### Choice of biaxial strain in the (001) plane for a target mean nearest-neighbour distance in ZrTi2CrC4 (C2/m)

I ask at which biaxial strain in the (001) plane the mean nearest-neighbour distance of ZrTi2CrC4 (C2/m) reaches 2.1233 Å, within 0.0007 Å, and answer it with PBEsol calculations in VASP 6.6.1. Calculations can be done at -1, -0.5, 0, +0.5 and +1 % and at no other settings.

I start at 0 % and obtain 2.1340 Å.

The value so far is too high. Since stretching a crystal usually moves its atoms apart, I move to -0.5 %, which gives 2.1292 Å.

On a straight line through the last two runs the target lies at about -1.11 %, so I go to -1 %, the nearest setting on offer. It gives 2.1233 Å.

The result falls inside the tolerance, and I stop the search at this point.